Selection of a crystal from crystals of space group R-3m by its mean nearest-neighbour distance

Using PET-OMat-S in UPET 0.3.1, we compute the mean nearest-neighbour distance of 12 crystals of space group R-3m one by one until a candidate reaches 2.532 Å within 0.030 Å. For every candidate, the mean atomic mass is already known and appears in the table below.

| candidate | mean atomic mass (u) |
|---|---|
| Mn2GaAg4Sn | 91.2 |
| Zn6AsP3 | 56.0 |
| Ni4CuPdSn2 | 80.3 |
| SrP2C | 40.4 |
| SnPbCl4 | 78.0 |
| ZnSiN2 | 30.4 |
| ZrHf5N8 | 78.3 |
| Li3Ni3CuO8 | 25.9 |
| LaNi3 | 78.7 |
| ZrWC2 | 74.8 |
| Zr4TiN5 | 48.3 |
| ZrNbN2 | 53.0 |

Earlier results for crystals of space group R-3m show that those with a higher mean atomic mass mostly have a larger mean nearest-neighbour distance, and this guides the choice of candidates. Our first calculation, for Zr4TiN5, gives 2.257 Å. Since the result is too low, the next candidate has a higher mean atomic mass. ZrWC2 (74.8 u) gives 2.237 Å. ZrWC2 departs from the expected trend and moves the value away from the target. Other factors than the mean atomic mass play a role, and the search continues. To bring the value up, we move to Mn2GaAg4Sn, which has a higher mean atomic mass (91.2 u). Its result is 2.762 Å. From a straight line through the two most recent results, the target corresponds to a mean atomic mass of about 84.0 u. The closest remaining crystal is Ni4CuPdSn2 (80.3 u), with a result of 2.552 Å. This crystal fulfils the criterion, which concludes the search.